Target: a gap between filled and empty levels of 0.76 eV, with a tolerance of 0.02 eV, from a pool of 10 iron-doped crystals. We calculate candidates one by one with PBEsol in the unnamed code.

The table shows the distance to the site's neighbours of every candidate, taken from earlier calculations.

```json
[
  {"candidate": "Bi2SeO2", "crystal structure": "I4/mmm", "defect": "Fe-doped, cell of 25 atoms", "mean distance to neighbours (Å)": 1.97},
  {"candidate": "NiMoO4", "crystal structure": "P2/c", "defect": "Fe-doped, cell of 24 atoms", "mean distance to neighbours (Å)": 2.01},
  {"candidate": "SiC", "crystal structure": "zinc blende", "defect": "Fe-doped, cell of 54 atoms", "mean distance to neighbours (Å)": 1.88},
  {"candidate": "LiNbO3", "crystal structure": "R3c", "defect": "Fe-doped, cell of 40 atoms", "mean distance to neighbours (Å)": 2.11},
  {"candidate": "La2Ti2O7", "crystal structure": "Cmc2_1", "defect": "Fe-doped, cell of 44 atoms", "mean distance to neighbours (Å)": 1.91},
  {"candidate": "SnSb2Te4", "crystal structure": "–", "defect": "Fe-doped, sheet, cell of 28 atoms", "mean distance to neighbours (Å)": 2.80},
  {"candidate": "GaAs", "crystal structure": "I-4m2", "defect": "Fe-doped, +3% biaxial strain in the (001) plane, cell of 32 atoms", "mean distance to neighbours (Å)": 2.39},
  {"candidate": "In2Si2O7", "crystal structure": "C2/m", "defect": "Fe-doped, cell of 44 atoms", "mean distance to neighbours (Å)": 1.80},
  {"candidate": "BN", "crystal structure": "wurtzite", "defect": "Fe-doped, cell of 72 atoms", "mean distance to neighbours (Å)": 1.81},
  {"candidate": "InGaZnO4", "crystal structure": "R3m", "defect": "Fe-doped, cell of 49 atoms", "mean distance to neighbours (Å)": 1.96}
]
```

The choice follows a trend seen for iron-doped crystals. Earlier results show that a larger distance to the site's neighbours mostly comes with a smaller gap between filled and empty levels.

1. First up is Fe-doped SnSb2Te4, which gives 0.00 eV.
2. That is too low, so the next pick has a smaller distance to the site's neighbours: Fe-doped La2Ti2O7, at 1.91 Å. It gives 0.51 eV.
3. The result falls short, so we pick Fe-doped In2Si2O7, whose distance to the site's neighbours is smaller at 1.80 Å. We get 0.75 eV.

The search stops with this crystal, since it is the one we were looking for.